The volume per atom of Mn2ZnPd (P4/mmm) is to be brought to 14.745 Å³, within 0.008 Å³, by adjusting the biaxial strain in the (001) plane. All runs use PET-OMat-S in UPET. Only the settings -0.5, 0, +0.5 and +1 % are accessible to the calculations.

At 0 %, the initial calculation yields 14.693 Å³.

At this stage the result is too low. It is known that stretching a crystal usually gives it more volume. The search therefore moves to +0.5 %, where the value is 14.746 Å³.

The target is thereby reached within the tolerance, which ends the search after a total of two runs.